**Cs4LiFeBr8 (P4/mmm): adjusting biaxial strain in the (001) plane to reach a prescribed mean nearest-neighbour distance**

At what biaxial strain in the (001) plane does Cs4LiFeBr8 (P4/mmm) attain a mean nearest-neighbour distance of 2.795 Å, to within 0.001 Å? Calculations with PBEsol in GPAW 26.7.0 are used to answer this. Calculations are available only at the following settings: 0, +1.5, +3 and +4.5 %.

The first run, at 0 %, gives 2.777 Å.

The result up to this point is too low. Given that stretching a crystal usually moves its atoms apart, the setting +3 % is examined next. It gives 2.795 Å.

This value satisfies the tolerance, and the search therefore ends.